Here, 13 crystals of space group R3m are candidates. One of them should have an elastic constant C33 of 263 GPa, within 8 GPa. The candidates are calculated one by one with SevenNet-l3i5, using SevenNet. Values of mean nearest-neighbour distance from earlier calculations are available for all candidates. They are shown here.

| candidate | mean nearest-neighbour distance (Å) |
|---|---|
| Mg3Zn4O7 | 1.9986 |
| TiMoCN | 2.1226 |
| NiIrRu2Si8 | 2.4006 |
| Sc2ZnO4 | 2.0332 |
| MgCd3Se3S | 2.6159 |
| Co2Ni2Pt | 2.4770 |
| HfTiSiC | 2.3154 |
| GeSnTeSe | 2.8628 |
| Al2SbP | 2.4703 |
| Mg2Zn3O5 | 1.9979 |
| BaCeO2F2 | 2.3648 |
| AlIn3Bi2P2 | 2.6941 |
| Co3Ag3Sn2 | 2.6540 |

For crystals of space group R3m, earlier results indicate that a larger mean nearest-neighbour distance mostly goes with a lower elastic constant C33. The candidates are chosen with this in mind.

1. The search begins with TiMoCN. It gives 545 GPa.
2. This is too high. So a crystal with a larger mean nearest-neighbour distance is taken next: AlIn3Bi2P2, with 2.6941 Å. It gives 74 GPa.
3. A straight line through the last two results puts the target at a mean nearest-neighbour distance of about 2.4648 Å. Of the crystals left, Al2SbP comes nearest, with 2.4703 Å. It gives 103 GPa.
4. Too low a value is found. Next comes HfTiSiC, whose mean nearest-neighbour distance is smaller, at 2.3154 Å. The result is 268 GPa.

This crystal meets the requirement. The search is finished after four runs.